A band gap of 2.356 eV, within 0.200 eV, was sought among 14 crystals that contain aluminium by calculating one candidate at a time with PBE0@PBE in GPAW 26.7.0. The structures used had been relaxed beforehand with PBE.

The candidates are listed below together with their known mean atomic mass.

```json
[
  {"candidate": "Ca4Al6SO12", "structure": "I-43m", "mean atomic mass (u)": 23.75},
  {"candidate": "AlB2N3", "structure": "I-4m2", "mean atomic mass (u)": 15.10},
  {"candidate": "AlGa3O6", "structure": "R3", "mean atomic mass (u)": 33.21},
  {"candidate": "InAlN2", "structure": "R3m", "mean atomic mass (u)": 42.45},
  {"candidate": "AlInO3", "structure": "R3c", "mean atomic mass (u)": 37.96},
  {"candidate": "AlGa3As2P2", "structure": "Pm", "mean atomic mass (u)": 55.99},
  {"candidate": "Al2GaBN4", "structure": "I-42m", "mean atomic mass (u)": 23.82},
  {"candidate": "Na2AlInSi4O12", "structure": "C2", "mean atomic mass (u)": 24.61},
  {"candidate": "LuAlSe3", "structure": "C2/m", "mean atomic mass (u)": 87.77},
  {"candidate": "YAlO3", "structure": "R-3c", "mean atomic mass (u)": 32.78},
  {"candidate": "TaAlO4", "structure": "Pbcn", "mean atomic mass (u)": 45.32},
  {"candidate": "AlAs", "structure": "zinc blende", "mean atomic mass (u)": 50.95},
  {"candidate": "CdAl2O4", "structure": "spinel", "mean atomic mass (u)": 32.91},
  {"candidate": "Al3SbAsP", "structure": "P3m1", "mean atomic mass (u)": 51.43}
]
```

Earlier results for crystals that contain aluminium show that those with a higher mean atomic mass mostly have a smaller band gap. This relation was used to guide the choice of candidates.

The first candidate is Al2GaBN4, whose band gap was calculated as 4.969 eV.

The target having been exceeded, AlAs was chosen for its higher mean atomic mass of 50.95 u. Its calculation gave 2.784 eV.

According to a linear estimate, a mean atomic mass of about 56.26 u is required. The nearest candidate left is AlGa3As2P2, at 55.99 u, which gave 2.339 eV.

The result matches the target of 2.356 eV, and the search among the crystals was ended.